**Searching crystals that contain vanadium for a target formation energy**

Among 10 crystals that contain vanadium, we search for a formation energy of -2.2196 eV/atom, with a tolerance of 0.0600 eV/atom. The formation energy is calculated for one candidate after another, with PBEsol in SIESTA. Below is the mean nearest-neighbour distance of each candidate. These numbers are from earlier calculations.

| candidate | structure | mean nearest-neighbour distance (Å) |
|---|---|---|
| VWO5 | I4mm | 1.8132 |
| NbV2In | Ama2 | 2.6035 |
| V2AsC | P6_3/mmc | 2.1786 |
| VMoP2 | Imm2 | 2.4025 |
| Ti3VS6 | R-3 | 2.3941 |
| TaVP2 | Imm2 | 2.4241 |
| VRu | CsCl type | 2.5798 |
| VPtTe4 | P-3m1 | 2.7082 |
| V2In | I4/mmm | 2.6167 |
| TaNbVTe6 | Cm | 2.6999 |

Earlier results for crystals that contain vanadium show a trend. Those with a larger mean nearest-neighbour distance mostly have a higher formation energy. I used this to choose the next candidate.

1. Our first candidate is VMoP2, with a calculated formation energy of -0.8322 eV/atom.
2. This is too high. So we pick a crystal with a smaller mean nearest-neighbour distance: VWO5, with 1.8132 Å. It gives -2.1836 eV/atom.

This result is within the tolerance, so the search is over. This is the crystal we wanted.